This section describes how I searched for the pressure at which the mean nearest-neighbour distance of Zr3Hf2O10 (R-3m) equals 2.160 Å within 0.001 Å, with calculations at the LDA level in SIESTA 5.4.2. Only 0, 2, 4 and 6 GPa can be used as settings.

I started at 0 GPa, which gives 2.165 Å.

The value so far is too high. Since pressure usually brings the atoms closer together, I moved to 2 GPa, which gave 2.160 Å.

That is close enough to the target of 2.160 Å, and no further runs were needed.